Search for the strain along a shortest lattice vector under uniaxial stress that sets the minimum direct gap of Bi2S3 (single layer)

This section searches for the strain along a shortest lattice vector under uniaxial stress that gives Bi2S3 (single layer) a minimum direct gap of 1.382 eV, with a tolerance of 0.010 eV. All runs use PBE, as implemented in GPAW. Calculations are available only at 0, +1.5, +3 and +6 %.

The first run, at 0 %, gives 1.463 eV. The value from the first run, at the end of the range, is too high. The search therefore continues on the one remaining side with +3 %, which yields 1.384 eV. With this result inside the tolerance, the search is complete after two runs.